Finding a wanted minimum direct gap among crystals that contain caesium

The question is which of 10 crystals that contain caesium has a minimum direct gap of 1.0 eV, within 0.1 eV. I calculated the minimum direct gap for one candidate at a time, with PBE in VASP 6.6.1.

The candidates and their known mean atomic mass:

| candidate | structure | mean atomic mass (u) |
|---|---|---|
| Cs2InAuBr6 | I4/mmm | 106 |
| Cs2SrPbCl6 | P4/mmm | 77 |
| CsLaTi2O6 | P4/mmm | 46 |
| CsRbLu2Se4 | C2/m | 111 |
| CsLuTeSe | Pmm2 | 129 |
| CsLiMoO4 | F-43m | 43 |
| Cs2Au2Br5Cl | Fmm2 | 109 |
| Cs3As | Fm-3m | 118 |
| CsCdF3 | cubic perovskite | 60 |
| CsGeI3 | R3m | 117 |

The choice was guided by earlier results for crystals that contain caesium. In those, a higher mean atomic mass mostly came with a smaller minimum direct gap. The first candidate is Cs2InAuBr6. Its minimum direct gap comes out as 1.4 eV. That is too high. So the next candidate has a higher mean atomic mass: CsGeI3, at 117 u. It gives 1.0 eV. So this is the crystal that meets 1.0 eV.